This search varies the pressure for AlS (P6_3/mmc) until its mean nearest-neighbour distance comes within 0.0020 Å of 2.2913 Å. Each run uses HSE06+D3 in VASP 6.6.1. Runs are possible only at 0, 1.5, 3 and 6 GPa.

At 0 GPa, the first result is 2.3015 Å. With the value too high, the search turns to 3 GPa, because pressure usually brings the atoms closer together. The run gives 2.2805 Å. The linear estimate from the last two runs is about 1.5 GPa. We run at 1.5 GPa, the closest available setting, and get 2.2904 Å. The value falls within the tolerance. No further run is needed.